### A search over crystals of space group Pm for a chosen value of volume per atom

To find a volume per atom of 11.179 Å³, within 0.500 Å³, among 11 crystals of space group Pm, we calculate the volume per atom of single candidates in turn, with PBEsol in VASP.

The following table gives the mean atomic mass of all candidates, known before the search begins.

```
candidate,mean atomic mass (u)
CdCu3O4,46
AlGa7Sb2As5P,73
Al4Pt3Ir,111
B4AsPN2,22
WSiC2O8,30
Ni2IrSi2Ge,73
Mg4ZnCdAs4,57
AlGa2InSb2As2,84
BaPbC2S2N2Cl2,53
CoNi3Cu2Sn2,75
Ta2TeSe2,129
```

To choose the next candidate, we use a trend seen in earlier results for crystals of space group Pm: where the mean atomic mass is higher, the volume per atom is mostly larger as well.

First we calculate Ta2TeSe2 and find 20.907 Å³. Since we are above the target, we choose a crystal with a lower mean atomic mass. AlGa7Sb2As5P, at 73 u, gives 23.776 Å³. The result for AlGa7Sb2As5P moved away from the target, against the rule of thumb, so the mean atomic mass is not all that counts. We continue the search. Since we are above the target, we choose a crystal with a lower mean atomic mass. B4AsPN2, at 22 u, gives 9.184 Å³. A straight line through the last two results puts the target at a mean atomic mass of about 29 u. Among the crystals left, WSiC2O8 comes nearest, with 30 u, and it gives 10.866 Å³. That is close enough to the target of 11.179 Å³, so this crystal is our answer.